Which of 11 crystals that contain copper has a density of 5.056 g/cm³, within 0.300 g/cm³? The density is calculated for one candidate at a time with PET-MAD-S 1.6 in UPET.

Known values of mean atomic mass for the candidates are as follows.

| candidate | mean atomic mass (u) |
|---|---|
| Zn2Cu3Pd (P-3m1) | 71.30 |
| ZrCuHg2 (F-43m) | 138.99 |
| ZrZn2Cu4GeS8 (Amm2) | 50.33 |
| CuBSe2 (I-42d) | 58.07 |
| TiCu4W3 (I4mm) | 106.70 |
| Al5CuAg4 (P-6m2) | 62.99 |
| RbKCu6S4 (Cm) | 52.84 |
| YCuTe2 (I-42d) | 101.91 |
| ZnCu2GeS4 (I-42m) | 49.17 |
| Ga2CuAgSe4 (I-4) | 78.34 |
| Sr2InCu3O7 (Pmmm) | 45.59 |

Candidates are selected according to a trend among crystals that contain copper: earlier results show that a higher mean atomic mass mostly goes with a higher density.

1. Starting with ZrZn2Cu4GeS8, the result is 4.356 g/cm³.
2. Since the value is too low, CuBSe2 follows, with its higher mean atomic mass of 58.07 u. The result is 5.701 g/cm³.
3. A straight line through the last two results puts the target at a mean atomic mass of about 54.36 u. Of those left, RbKCu6S4 comes nearest (52.84 u) and gives 4.808 g/cm³.

The search ends here, as this crystal fulfils the requirement.